# Finding a crystal with a set maximum zone-centre phonon frequency without LO shift among crystals of space group P2/m

Out of 12 crystals of space group P2/m, we want the one with a maximum zone-centre phonon frequency without LO shift of 168.29 cm⁻¹ within 20.00 cm⁻¹. The maximum zone-centre phonon frequency without LO shift comes from PET-MAD-S 1.6 calculations in UPET, done candidate by candidate. The following table collects the bulk modulus of the candidates from earlier calculations.

```
candidate  bulk modulus (GPa)
CuAu3Sn4                80.97
VMo3N4                 286.35
Y6ScAlN8               159.25
ZrMo3N4                277.71
Cd4Te2SeS               59.37
AgW3                   227.98
TaWMo2                 196.40
KSc2AgS4                56.64
Cs5RbCl6                18.21
Nb6CN5                 268.96
YAl2InN4               206.81
Ti3WO8                 222.85
```

A useful guide for crystals of space group P2/m: in earlier results, a higher bulk modulus mostly came with a higher maximum zone-centre phonon frequency without LO shift. We choose candidates with this in mind.

We start with Y6ScAlN8, which gives 609.27 cm⁻¹. That is too high, so next we take a crystal with a lower bulk modulus: Cs5RbCl6, whose bulk modulus is 18.21 GPa. It gives 165.43 cm⁻¹. This is close enough to the target of 168.29 cm⁻¹, and the search ends with this crystal after two runs.